To find which of 11 crystals of space group Fm-3m comes within 0.1 g/cm³ of a density of 6.3 g/cm³, I ran PET-OMAD-S in UPET for one candidate at a time. For every candidate, the mean atomic mass is known in advance:

| candidate | mean atomic mass (u) |
|---|---|
| K2SiF6 | 24 |
| Rb2InCuCl6 | 56 |
| HfTiGe2O6 | 47 |
| K2TaSbO6 | 48 |
| Sr2RuH6 | 31 |
| Ba2RuH6 | 42 |
| Ba2NbAlO6 | 49 |
| Cs2NiF6 | 49 |
| InAu3 | 176 |
| Ba2HfTiO6 | 60 |
| Cs2SnI6 | 127 |

In earlier results for crystals of space group Fm-3m, the density was mostly higher where the mean atomic mass was higher. I took this as the guide for the search. The search begins with InAu3, whose density is 16.3 g/cm³. Above the target. Ba2NbAlO6 has a lower mean atomic mass, 49 u, and gives 6.5 g/cm³. The last two results give a linear estimate of about 46 u for the mean atomic mass. Among the remaining candidates, HfTiGe2O6 is nearest at 47 u. It gives 6.3 g/cm³. That meets the target of 6.3 g/cm³, and the search stops after three runs.